Which of 10 crystals that contain titanium has an effective electron mass of 0.42 mₑ, within 0.05 mₑ? We calculated the effective electron mass with LDA in CP2K, one candidate at a time. For each candidate, the band gap is already available from earlier calculations and is given in the table below.

| candidate | band gap (eV) |
|---|---|
| La2MgTiO6 (P2_1/c) | 3.37 |
| ZrTiPb2O6 (Amm2) | 2.07 |
| ZrTiO4 (Pmmn) | 2.20 |
| ZrTiSn2O6 (Fm-3m) | 1.66 |
| KLaTi2O6 (I-42m) | 1.89 |
| TiO2 (Fd-3m) | 3.27 |
| Ti2SiPbO8 (P3m1) | 2.16 |
| TiHgO3 (Imma) | 1.34 |
| MgTiO3 (C2/m) | 3.58 |
| ZrTiGe2O6 (I4mm) | 1.41 |

Earlier results establish a tendency within crystals that contain titanium: those with a larger band gap mostly have a larger effective electron mass. The candidates were chosen with this in mind. For La2MgTiO6, the first candidate, the calculation yields 2.08 mₑ. To lower the result, we selected a crystal with a smaller band gap: TiHgO3, at 1.34 eV. Its calculation yields 0.44 mₑ. This agrees with the target of 0.42 mₑ within the tolerance, so this crystal is the one sought, identified after two runs.